# Finding the strain along [100] under uniaxial stress that gives Sr2TiNbO6 (P4/mmm) a chosen uniaxial stress

For Sr2TiNbO6 (P4/mmm) we are looking for the strain along [100] under uniaxial stress that gives a uniaxial stress of 4.2 GPa, with a tolerance of 1.0 GPa. The calculations use PBEsol in GPAW. Keep in mind that runs are possible only at -3, -1.5, +1.5 and +3 %, and at no other setting.

Starting at -1.5 %, we get -5.4 GPa.

Here the physics tells us where to go: more stretching needs more tensile stress. Our value is too low, so we step to +1.5 % and get 4.6 GPa.

That is within the tolerance of the target, so the search ends here.